# Searching crystals of two elements for a target Debye temperature

Among 12 crystals of two elements, we seek one whose Debye temperature equals 296.17 K within 20.00 K. The Debye temperature is computed with RPBE in VASP, for a single candidate per run. The following table gives, for each candidate, the volume per atom as found in earlier calculations.

| candidate | structure | volume per atom (Å³) |
|---|---|---|
| SnO2 | rutile | 12.858 |
| SnTe | rock salt | 33.944 |
| RuAs2 | Pnnm | 17.463 |
| WN2 | P-6m2 | 9.786 |
| TiN | rock salt | 9.776 |
| HfN | rock salt | 11.854 |
| AlP | zinc blende | 21.234 |
| AlRu | CsCl type | 13.762 |
| GaAs | zinc blende | 24.489 |
| RuGe | CsCl type | 14.263 |
| InP | zinc blende | 27.220 |
| RuSi | CsCl type | 12.816 |

For crystals of two elements, earlier results indicate that the Debye temperature is mostly lower when the volume per atom is larger. The next candidate is chosen with this in mind. Run 1: AlP, which gives 544.89 K. Too high. The next candidate should have a larger volume per atom, so we take InP, whose volume per atom is 27.220 Å³. Result: 288.79 K. This crystal is therefore the one we were looking for, and the search ends after two runs.